Using PBE+D3 in VASP, we calculate the lattice parameter a of 8 crystals with the rock-salt structure one at a time until one reaches 5.8218 Å, within 0.0600 Å. Each candidate's mean atomic mass, known beforehand, appears in the table below.

```
candidate  mean atomic mass (u)
HfC                       95.25
CdO                       64.20
AlCl                      31.22
PbSe                     143.09
TmS                      100.50
HoSe                     121.95
InTe                     121.21
PbTe                     167.40
```

The choice of candidates is guided by earlier results for crystals with the rock-salt structure, in which a higher mean atomic mass usually came with a larger lattice parameter a.

A first calculation on PbTe yields 6.5141 Å. As the value is too high, the next candidate should have a lower mean atomic mass. For HoSe, with 121.95 u, the calculation gives 5.7868 Å. The search thus ends with this crystal, which matches the target of 5.8218 Å within the tolerance. In total it took two runs.